### Search among crystals that contain indium for a set effective electron mass

There are 8 crystals that contain indium. We need one with an effective electron mass of 0.29 mₑ within 0.02 mₑ. Each candidate is run separately with AM05 in VASP 6.6.1. All geometries come from a prior relaxation with PBE. From earlier calculations, the band gap of every candidate is known. It is listed below.

| candidate | structure | band gap (eV) |
|---|---|---|
| Y3In2N5 | R-3m | 1.42 |
| ScInN2 | R-3m | 1.79 |
| YSc6InN8 | C2/m | 0.35 |
| AlIn4P5 | Imm2 | 0.86 |
| ScAl2In3N6 | P31m | 1.26 |
| Li2GaInO4 | P-6m2 | 2.09 |
| YScInN3 | P3m1 | 1.12 |
| Al2Ga2InAs5 | Cm | 0.53 |

The choice follows a trend seen in earlier results. For crystals that contain indium, those with a larger band gap mostly have a larger effective electron mass.

Run 1 is AlIn4P5. The effective electron mass comes out at 0.08 mₑ. The value falls short. A crystal with a larger band gap should help. Y3In2N5, at 1.42 eV, gives 0.49 mₑ. The last two results, on a straight line, point to a band gap of about 1.15 eV. YScInN3 (1.12 eV) is nearest and gives 0.47 mₑ. The search ends here without a match. The expected band gap lies between 0.86 eV and 1.12 eV. This follows from the data collected and the rule used to pick candidates. The untried candidates all lie outside this range. YScInN3 came closest, with 0.47 mₑ.